This search concerns 8 crystals with the rock-salt structure, of which one with a bulk modulus within 8 GPa of 52 GPa is to be found. Each candidate is evaluated separately in the unnamed plane-wave code with PBEsol. Values of volume per atom from earlier calculations are given for all candidates in the following table.

```json
[
  {"candidate": "SnTe", "volume per atom (Å³)": 31.1},
  {"candidate": "LaBi", "volume per atom (Å³)": 35.2},
  {"candidate": "SnAs", "volume per atom (Å³)": 23.3},
  {"candidate": "HfC", "volume per atom (Å³)": 12.2},
  {"candidate": "WC", "volume per atom (Å³)": 10.3},
  {"candidate": "YSe", "volume per atom (Å³)": 23.0},
  {"candidate": "GaP", "volume per atom (Å³)": 16.5},
  {"candidate": "GeO", "volume per atom (Å³)": 13.0}
]
```

Among crystals with the rock-salt structure, a larger volume per atom has mostly been found together with a lower bulk modulus in earlier results, and the search is guided accordingly.

The search begins with GaP, giving 99 GPa.

To bring the value down, the search moved to a larger volume per atom: YSe, with 23.0 Å³, gave 88 GPa.

Since the value was above the target, SnAs was tried next, with a larger volume per atom of 23.3 Å³. The result was 74 GPa.

As the last result is too high, SnTe, with a larger volume per atom (31.1 Å³), was calculated next and gave 47 GPa.

The target of 52 GPa is thereby met within the tolerance, and this crystal is identified as the one sought.